# Worked exercise: screening crystals that contain silicon for a given minimum direct gap

Out of 10 crystals that contain silicon, the aim was to find one with a minimum direct gap of 1.9 eV, allowing 0.2 eV. Candidates were calculated one after another with r2SCAN in VASP. All crystal structures had been relaxed beforehand with PBEsol. We already had the mean atomic mass for all candidates, as shown in the table.

\begin{tabular}{lr}
\hline
candidate & mean atomic mass (u) \\
\hline
SiSn3O8 (C2/m) & 43 \\
SnSiO4 (Pmn2\_1) & 35 \\
Ti2Pt2SiGe (R3m) & 98 \\
Si3SnO8 (P3) & 28 \\
Si3C3N8 (P-6) & 17 \\
SiO2 (Ima2) & 20 \\
Si3Ge3SnC (Pmm2) & 54 \\
SiGe3O8 (Cmmm) & 31 \\
ZrSiO4 (F-43m) & 31 \\
Si3Ge2 (C2/m) & 46 \\
\hline
\end{tabular}

The choice was guided by earlier results for crystals that contain silicon: among them, a higher mean atomic mass mostly came with a smaller minimum direct gap.

1. For the first candidate, Ti2Pt2SiGe, the calculation gave 1.5 eV.
2. The last value fell short of the target, so Si3Ge3SnC, with its lower mean atomic mass of 54 u, was calculated next, giving 0.3 eV.
3. Contrary to the rule of thumb, the value for Si3Ge3SnC lay further from the target, which showed that mean atomic mass alone did not decide the outcome. We continued. Since the value was below the target, the search moved to a lower mean atomic mass with SnSiO4, at 35 u, which gave 2.7 eV.
4. A straight line through the last two results put the target at a mean atomic mass of about 41 u. Of the remaining candidates, SiSn3O8 came nearest, at 43 u, and gave 2.0 eV.

With the value inside the tolerance around the target of 1.9 eV, this crystal was the answer, found after four runs.